Selecting from crystals that contain tellurium by their effective hole masses

Among 12 crystals that contain tellurium, we look for one whose effective hole mass comes to 0.163 mₑ, allowing 0.009 mₑ. The effective hole mass is obtained with PBE in the unnamed code, candidate by candidate.

The table that follows lists the minimum direct gap of each candidate, taken from earlier calculations.

| candidate | minimum direct gap (eV) |
|---|---|
| CdSnPb4Te6 (P-3m1) | 0.66 |
| GaInHgTe4 (I-4) | 0.61 |
| MgCdTe2 (P-4m2) | 1.38 |
| Zn6TeSe4S (P3m1) | 0.34 |
| Be3CdTe2S2 (R3m) | 1.38 |
| MgPb2TeSe2 (Immm) | 1.27 |
| Pb4Te2SeS (Pmm2) | 0.48 |
| Mg5TeSe4 (I-4m2) | 2.01 |
| MgZnCd4Te6 (Cm) | 0.84 |
| Ge4Sn2TeSeS4 (Amm2) | 0.68 |
| ZnBe3Te2S2 (R3m) | 1.66 |
| MgSnPb4Te6 (P-3m1) | 0.64 |

For crystals that contain tellurium, earlier results link a larger minimum direct gap to a larger effective hole mass in most cases. The choice of the next candidate follows this rule.

The first candidate is MgZnCd4Te6, whose effective hole mass comes out at 0.195 mₑ.

Above the target as it is, this result calls for a crystal with a smaller minimum direct gap. The choice falls on Ge4Sn2TeSeS4, with 0.68 eV, which gives 0.165 mₑ.

The crystal sought is therefore this one, found within the tolerance of the target after two runs.